**Screening crystals of space group P-3m1 by formation energy**

Which of 12 crystals of space group P-3m1 has a formation energy of -1.711 eV/atom, within 0.060 eV/atom? The formation energy is calculated for one candidate at a time with PBE+D3(BJ) in VASP 6.6.1. From earlier calculations, the volume per atom of every candidate is already known:

| candidate | volume per atom (Å³) |
|---|---|
| Hf3V2Te10 | 26.49 |
| GaInTeSe | 29.57 |
| TiTaSe4 | 21.23 |
| VWS4 | 16.92 |
| Al2CuSiO6 | 10.22 |
| Ga2CdSiO6 | 11.52 |
| TiSn2Te6 | 28.76 |
| VSeS | 17.93 |
| SnPb3I8 | 41.41 |
| VWSe4 | 19.54 |
| Sn2TeSe3 | 26.69 |
| GaTlTeSe | 29.78 |

The choice is guided by earlier results for crystals of space group P-3m1. In these, the crystals with a larger volume per atom mostly also have a higher formation energy.

First, GaTlTeSe is calculated. The result is a formation energy of -0.189 eV/atom. To lower the result, we choose a smaller volume per atom. The candidate Al2CuSiO6 (10.22 Å³) gives -2.162 eV/atom. Linear estimate: a volume per atom of about 14.69 Å³. Nearest candidate left: VWS4, with 16.92 Å³. Result: -0.969 eV/atom. Linear estimate from the last two results: volume per atom about 12.75 Å³. The nearest remaining candidate, Ga2CdSiO6 at 11.52 Å³, gives -1.677 eV/atom. This crystal meets the target of -1.711 eV/atom within the tolerance. The search ends here, after four runs.